## A target net spin moment per atom among films that contain cobalt

The search here runs through 8 films that contain cobalt, looking for a net spin moment per atom of 1.73 μB within 0.07 μB. Each candidate is calculated in turn with PW91, using VASP. Before these calculations, the crystal structures had been relaxed with PBE.

As a starting point, here is the density of states near the Fermi level of each candidate from earlier calculations.

```json
[
  {"candidate": "Co5Cu2(001)", "crystal structure": "–", "film": "12 Å, Cu at the surface", "DOS within 0.2 eV of the Fermi level (states/eV per atom)": 1.08},
  {"candidate": "TiMnCo2(110)", "crystal structure": "Heusler", "film": "6.2 Å", "DOS within 0.2 eV of the Fermi level (states/eV per atom)": 0.93},
  {"candidate": "ScTaCo2(110)", "crystal structure": "P4/mmm", "film": "13.1 Å", "DOS within 0.2 eV of the Fermi level (states/eV per atom)": 0.95},
  {"candidate": "VCo2Si(110)", "crystal structure": "Heusler", "film": "8.0 Å", "DOS within 0.2 eV of the Fermi level (states/eV per atom)": 0.85},
  {"candidate": "Co5Ni2(001)", "crystal structure": "–", "film": "12 Å, Ni at the surface", "DOS within 0.2 eV of the Fermi level (states/eV per atom)": 1.31},
  {"candidate": "FeCo(010)", "crystal structure": "P2_1/m", "film": "16.0 Å", "DOS within 0.2 eV of the Fermi level (states/eV per atom)": 0.98},
  {"candidate": "Fe2Co5(001)", "crystal structure": "–", "film": "12 Å, Fe at the surface", "DOS within 0.2 eV of the Fermi level (states/eV per atom)": 1.27},
  {"candidate": "FeCo5Ru(100)", "crystal structure": "–", "film": "8 Å, Ru at the surface", "DOS within 0.2 eV of the Fermi level (states/eV per atom)": 1.45}
]
```

Previous results offer a hint for films that contain cobalt: where the density of states near the Fermi level is higher, the net spin moment per atom is mostly larger too.

First up is Co5Ni2(001), with a result of 1.36 μB.

Since the value is below the target, FeCo5Ru(100) follows, its density of states near the Fermi level of 1.45 states/eV per atom being higher. It returns 1.76 μB.

This crystal fits, and the search ends here.